This search targets a volume per atom of 14.06 Å³, within 0.50 Å³, among 10 crystals that contain nitrogen. Each candidate is calculated separately with PBE in Quantum ESPRESSO 7.5.

The following table gives the known mean atomic mass of every candidate.

| candidate | mean atomic mass (u) |
|---|---|
| Sr2NCl (R-3m) | 56 |
| ScInBiN (P3m1) | 96 |
| Zr2NbN3 (P-3m1) | 53 |
| NbN (NiAs type) | 53 |
| HfTi3N4 (R-3m) | 47 |
| Hf3N2 (R3m) | 113 |
| Nb4SiCN2 (C2/m) | 55 |
| TaWN2 (Imm2) | 98 |
| YAl2N3 (P-3m1) | 31 |
| Si4GePbN8 (I-4) | 36 |

Among crystals that contain nitrogen, previous calculations indicate that those with a higher mean atomic mass tend to have a larger volume per atom. The search uses this trend.

The first candidate is ScInBiN, with a volume per atom of 22.77 Å³.

To lower the result, the search moves to a lower mean atomic mass with HfTi3N4 (47 u), which gives 10.15 Å³.

From a straight line through the latest two points, the target corresponds to a mean atomic mass of about 62 u. We calculate Sr2NCl (56 u), the closest match, and obtain 23.41 Å³.

Too high: the next candidate needs a lower mean atomic mass. Zr2NbN3, at 53 u, yields 11.65 Å³.

The value is too low. Next comes Nb4SiCN2, with a higher mean atomic mass of 55 u, giving 13.64 Å³.

With the target of 14.06 Å³ met, this crystal is the one sought, found after five runs.